Goal: among 12 crystals that contain zinc, find one with a transverse speed of sound of 5.2 km/s, within 0.1 km/s. Transverse speed of sound is calculated one candidate at a time with PBEsol in the unnamed code. Earlier calculations supply mean nearest-neighbour distance for all candidates, listed below.

```
candidate     structure  mean nearest-neighbour distance (Å)
ThLa3Zn2           Fmm2                               3.0105
Ba3ZnO            Pm-3m                               2.9072
TiZn2Ni2SiO8       Imm2                               1.8278
ZnCuAgGeS4          I-4                               2.2973
ZnCu2SiSe4          I-4                               2.3482
Mg3ZnSi2O8         R-3m                               1.7831
HfZn3             Fm-3m                               2.7181
Zn2SnS3           P-3m1                               2.5830
ZrZnCu2Se4          I-4                               2.4205
ZnCd2Hg2S5           Cm                               2.4461
ZnHgSe2          Pmn2_1                               2.4894
Zn2CdTe2S            Cm                               2.4670
```

The choice follows a trend seen before in crystals that contain zinc. A larger mean nearest-neighbour distance there mostly means a lower transverse speed of sound.

ZnCd2Hg2S5 is run first and gives 1.8 km/s. The result is below target, so Mg3ZnSi2O8, with a smaller mean nearest-neighbour distance of 1.7831 Å, is next. It gives 5.2 km/s. That matches the target of 5.2 km/s, so this crystal is the answer. Search closed after two runs.